The task: find one of 16 crystals that contain silicon whose effective electron mass is 0.322 mₑ, within 0.020 mₑ. We calculate candidates one by one with PBE in GPAW.

Earlier work gives us the minimum direct gap for all candidates. The table collects them.

```
candidate         minimum direct gap (eV)
Y2Si2O7 (C2/m)                        4.9
Si7GeSn2 (Cm)                         0.6
CdSi2PbO7 (C2)                        1.4
Ge2SiN4 (Imma)                        2.3
HgSiO3 (C2/m)                         0.6
Si2Sn2SO7 (Cm)                        0.8
Si5SnC6 (R3)                          2.7
HfSi2SnO8 (C2)                        3.4
MgSiO3 (R-3)                          6.0
CdSi2SnO7 (C2)                        2.8
SiGeO4 (P-6m2)                        4.0
Mg4SiGeO8 (P3m1)                      3.8
Hf2SiPbO8 (P2)                        2.0
HfSi2SnO8 (P2)                        3.3
ZnSiN2 (P2_1/c)                       3.2
Si3Ge (Cm)                            0.4
```

Among crystals that contain silicon, a larger minimum direct gap mostly goes with a larger effective electron mass, as earlier results show. This guides our next pick.

We start with HgSiO3. The result is 0.208 mₑ.

Too low. Hf2SiPbO8 has a larger minimum direct gap, 2.0 eV. Its result is 0.664 mₑ.

The linear estimate gives a minimum direct gap of about 1.0 eV. Of the crystals left, Si2Sn2SO7 lies nearest, at 0.8 eV. We get 0.316 mₑ.

This is the crystal we are looking for, so the search ends.